Which of 13 crystals that contain zinc reaches a minimum direct gap of 2.031 eV within 0.100 eV? We answer this by calculating each candidate in turn with PBEsol in GPAW 26.7.0. Before these calculations, we relax the crystal structures with rev-vdW-DF2. Each candidate comes with a known mean atomic mass, listed below.

| candidate | structure | mean atomic mass (u) |
|---|---|---|
| ZnPbTe2 | P-6m2 | 132 |
| ZnCl2 | R-3m | 45 |
| ZnSn3O4 | Cm | 61 |
| Zn2SnTeSe2 | P3m1 | 89 |
| ZnSn3O4 | P4mm | 61 |
| ZnSnO2 | P4mm | 54 |
| ZnPbSeS | P3m1 | 96 |
| ZnPbSe2 | P-6m2 | 108 |
| ZnPbO2 | P4mm | 76 |
| ZnGeO2 | P4/nmm | 43 |
| ZnCd2F6 | Immm | 45 |
| ZnSnS2 | P-6m2 | 62 |
| ZnGeSn2O4 | Cm | 55 |

The search draws on earlier results for crystals that contain zinc, in which the minimum direct gap is mostly smaller where the mean atomic mass is higher.

Our first calculation, on ZnPbO2, returns 1.797 eV. The value falls short, so we move to ZnSn3O4 (Cm), with a lower mean atomic mass of 61 u. It returns 1.241 eV. The result for ZnSn3O4 (Cm) moves away from the target, against the rule of thumb, so the mean atomic mass is not all that counts. The search goes on. Since the value lies below the target, we choose a lower mean atomic mass and calculate ZnGeO2 (43 u), which gives 2.006 eV. This crystal meets 2.031 eV, and the search concludes.